**Finding the share of Ga replaced by Al that gives Ga4In2As3P3 (Cm) a chosen lattice parameter a**

The task is to find the share of Ga replaced by Al at which the lattice parameter a of Ga4In2As3P3 (Cm) reaches 4.0007 Å, within 0.0003 Å. We answer this with PBEsol calculations in VASP. Calculations are available only at the following settings: 0, 12.5, 62.5, 75 and 100 %.

A first run at 62.5 % yields 4.0121 Å.

The result lies above the target. A second run at 100 % is needed to find the direction, and it gives 4.0180 Å.

Since the last step went the wrong way, we switch to 0 % and get 4.0005 Å.

Since this is close enough to 4.0007 Å, within the tolerance, no further runs are needed. The search took three runs in total.

If one interpolates between the runs, 4.0007 Å itself falls at about 1.1 %.